### A search among crystals that contain tungsten for a given maximum atomic spin moment

The aim of this search is to find which of 10 crystals that contain tungsten has a maximum atomic spin moment of 0.485 μB, within 0.010 μB. The maximum atomic spin moment is calculated for one candidate at a time with PBE+D3(BJ) in VASP.

Earlier calculations give the following values of the density of states near the Fermi level for the candidates.

| candidate | structure | DOS within 0.2 eV of the Fermi level (states/eV per atom) |
|---|---|---|
| VWS4 | R3m | 0.340 |
| VWTeS3 | P3m1 | 0.422 |
| VWO4 | P-6m2 | 0.311 |
| CrWAs2Cl2 | P-6m2 | 0.730 |
| VWTe2S2 | P-6m2 | 0.386 |
| VWSe4 | P-6m2 | 0.258 |
| RuWO4 | P-6m2 | 0.625 |
| VWTe2Se2 | P3m1 | 0.274 |
| ReWTe2S2 | Pm | 0.437 |
| VWSe3S | P3m1 | 0.229 |

Within crystals that contain tungsten, earlier results suggest that the maximum atomic spin moment is mostly smaller where the density of states near the Fermi level is higher. The candidates are chosen with this in mind. The first candidate is VWTe2Se2, whose maximum atomic spin moment comes out as 0.790 μB. The result lies above the target. Accordingly, RuWO4 was selected, whose density of states near the Fermi level of 0.625 states/eV per atom is higher. Its calculation yielded 0.525 μB. A straight line through the last two results places the target at a density of states near the Fermi level of about 0.678 states/eV per atom. Of the remaining candidates, CrWAs2Cl2 comes nearest, at 0.730 states/eV per atom, and it gave 0.491 μB. The calculation for CrWAs2Cl2 gave 0.491 μB, which meets the target. This completes the search after three runs.